This search looks for the biaxial strain in the (001) plane that gives CaTe (rock salt) a band gap of 1.486 eV, allowing 0.007 eV. All runs are done in GPAW with PBE+D3. Structural relaxation was done in advance, with PBEsol. Runs are possible only at the following settings: -1, 0, +1 and +2 %.

Starting point: -1 %, with a result of 1.438 eV. The first run used the outermost setting and gave a value that is too low. Only settings on one side remain, so the next run uses +1 %. It gives 1.538 eV. Fitting a straight line to the last two results puts the target near 0.0 %. The run is made at 0 %, the nearest available setting, and gives 1.490 eV. The result matches 1.486 eV within the tolerance. The search ends here.